# Searching over pressure for a target effective electron mass in Cs4TiSnCl12 (P4/mmm)

Our question: at what pressure does the effective electron mass of Cs4TiSnCl12 (P4/mmm) reach 2.80 mₑ, within 0.04 mₑ? We answer it with PBEsol calculations in VASP. The answer must come from the settings we can actually run. Those are 0, 0.5, 1 and 2 GPa, and only those.

Run one, at 0 GPa, gives 3.26 mₑ. The first run sat at the edge of the available settings. Its result was too high, so every remaining candidate lies on one side. We try 1 GPa and get 2.79 mₑ. This is within the tolerance, and the search ends. In total we made two runs.